We are looking for a crystal with a mean nearest-neighbour distance of 2.40 Å, within 0.03 Å, among 16 crystals of two elements. The mean nearest-neighbour distance of each candidate is calculated with PBE in VASP 6.6.1, one by one. What we already know is the mean atomic mass of each crystal:

| candidate | mean atomic mass (u) |
|---|---|
| Ru2P (antifluorite) | 78 |
| Si3C2 (Cm) | 22 |
| BiSb (R3m) | 165 |
| TaIr (P4/mmm) | 187 |
| Zr2N (rutile) | 65 |
| MgCu2 (I4/mmm) | 50 |
| ZrFe2 (cubic Laves) | 68 |
| FeIr3 (Cu3Au type) | 158 |
| LiCd (P4/mmm) | 60 |
| TaB (rock salt) | 96 |
| NbFe (CsCl type) | 74 |
| Te5S3 (Pm-3m) | 92 |
| AlAg (CsCl type) | 67 |
| Co2Si (Pnma) | 49 |
| Mn5Si3 (P6_3/mcm) | 45 |
| InAs (zinc blende) | 95 |

For crystals of two elements, earlier results show that mean atomic mass and mean nearest-neighbour distance tend to rise together: a higher mean atomic mass mostly means a larger mean nearest-neighbour distance. We use this to pick the next candidate.

We start with NbFe, which comes out at 2.66 Å. The result is above the target, so we turn to a crystal with a lower mean atomic mass, namely Mn5Si3 (45 u), which gives 2.39 Å. This is the crystal we were looking for.